The task is to find the strain along [111] under uniaxial stress for which the phonon-limited electron mobility at 300 K across the stress of KMgH3 (cubic perovskite) equals 923.18 cm²/(V s), allowing 3.00 cm²/(V s). Runs are done with PBEsol in Quantum ESPRESSO. Mobilities combine HSE06 bands (VASP) with GGA electron–phonon couplings (Quantum ESPRESSO). Possible settings for the runs: -2.25, -1.5, -0.75 and 0 % only.

The first calculation, at 0 %, comes out at 885.35 cm²/(V s).

A value below the target at the end of the range leaves only one direction open. The run with -0.75 % comes next and gives 922.50 cm²/(V s).

That meets the target of 923.18 cm²/(V s) within tolerance. No further runs needed.